The question addressed was which of 10 films that contain scandium attains a surface energy of 3.035 J/m², within 0.070 J/m². The surface energy was calculated successively for single candidates, using PET-OMat-S with UPET.

For each candidate, the mean nearest-neighbour distance was determined in earlier calculations. These values are listed in the following table.

```
candidate	crystal structure	film	mean nearest-neighbour distance (Å)
MgSc2N(11-20)	P6_3/mmc	6.4 Å	2.31
Sc3AlN4(010)	C2/m	6.2 Å	1.99
Y2ScInN4(110)	P4mm	4.7 Å	2.23
Sc4AlN5(100)	C2/m	13.6 Å	2.10
ScTaRu2Si2(100)	Pmn2_1	4.0 Å	2.48
YSc4N5(100)	C2/m	18.8 Å	2.18
ScCu2PS2(100)	I4/mmm	7.3 Å	2.34
MgScGe2(010)	Amm2	8.1 Å	2.68
ScHfCu2(110)	P4/mmm	6.8 Å	2.70
Sc3Ga2N5(001)	C2/m	14.8 Å	2.07
```

For films that contain scandium, it was found earlier that the surface energy is mostly lower where the mean nearest-neighbour distance is larger. This trend is used in selecting candidates.

The search was started with YSc4N5(100). Its surface energy was found to be 2.682 J/m². A result below the target was obtained, so Sc4AlN5(100) was selected, having a smaller mean nearest-neighbour distance of 2.10 Å. The calculation gave 3.038 J/m². The target of 3.035 J/m² is thus met within the tolerance, and the search is concluded after two runs.